Using PBEsol in FLEUR, we work through 11 crystals of two elements, one at a time, in search of a maximum atomic spin moment of 1.3 μB within 0.3 μB.

For each candidate, the density of states near the Fermi level is already known from earlier calculations:

<table>
<tr><th>candidate</th><th>structure</th><th>DOS within 0.2 eV of the Fermi level (states/eV per atom)</th></tr>
<tr><td>GdZn</td><td>CsCl type</td><td>0.94</td></tr>
<tr><td>CrPt</td><td>P4/mmm</td><td>1.06</td></tr>
<tr><td>FeNi3</td><td>R-3m</td><td>1.21</td></tr>
<tr><td>GdIn3</td><td>Cu3Au type</td><td>0.55</td></tr>
<tr><td>PrO2</td><td>fluorite</td><td>2.59</td></tr>
<tr><td>YCo5</td><td>P6/mmm</td><td>1.55</td></tr>
<tr><td>MnIr3</td><td>P6_3/mmc</td><td>0.97</td></tr>
<tr><td>MnFe</td><td>CsCl type</td><td>1.13</td></tr>
<tr><td>Fe3Ge2</td><td>P-6m2</td><td>0.78</td></tr>
<tr><td>CeSi</td><td>Pnma</td><td>3.10</td></tr>
<tr><td>FeCo3</td><td>P4/mmm</td><td>1.07</td></tr>
</table>

Earlier results for crystals of two elements show that those with a higher density of states near the Fermi level mostly have a smaller maximum atomic spin moment. This guides the choice of candidates.

The first candidate is MnIr3, and its maximum atomic spin moment comes out as 1.9 μB. To bring the result down, we take a crystal with a higher density of states near the Fermi level, namely FeNi3 at 1.21 states/eV per atom. Its result is 2.4 μB. The result for FeNi3 moves away from the target, against the rule of thumb, so the density of states near the Fermi level does not decide the matter on its own. Since the result is too high, the next candidate has a higher density of states near the Fermi level. We choose PrO2 (2.59 states/eV per atom) and obtain 1.2 μB. The value lies within the tolerance, so this is the crystal in question and no further candidates need checking.